We set out to find which of 10 crystals of three elements has a minimum direct gap of 2.403 eV, within 0.100 eV, calculating the minimum direct gap with r2SCAN+D4 in the unnamed plane-wave code for one candidate at a time. The geometries entering these calculations come from an earlier relaxation with r2SCAN.

The mean atomic mass of every candidate is already known and is listed in the table below.

\begin{tabular}{lr}
\hline
candidate & mean atomic mass (u) \\
\hline
AlIn5As6 (Cm) & 87.6 \\
In3AsP2 (Imm2) & 80.2 \\
AlPO4 (I-4) & 20.3 \\
Cd2SeS (R3m) & 84.0 \\
Al4GaAs5 (Cm) & 55.2 \\
CaSb2O6 (P-31m) & 42.2 \\
BiBrO (Pnma) & 101.6 \\
Mg4Zn3O7 (R-3m) & 29.0 \\
MgZn4O5 (C2/m) & 36.6 \\
GaInS3 (C2/m) & 56.1 \\
\hline
\end{tabular}

For crystals of three elements, previous results indicate that the minimum direct gap tends to be smaller where the mean atomic mass is higher, and the choice of the next candidate followed this trend. For Mg4Zn3O7, the first candidate, the minimum direct gap turned out to be 2.690 eV. The result was too high. We therefore chose a candidate with a higher mean atomic mass, MgZn4O5 with 36.6 u, and obtained 2.412 eV. That matches the target of 2.403 eV, and the search was complete.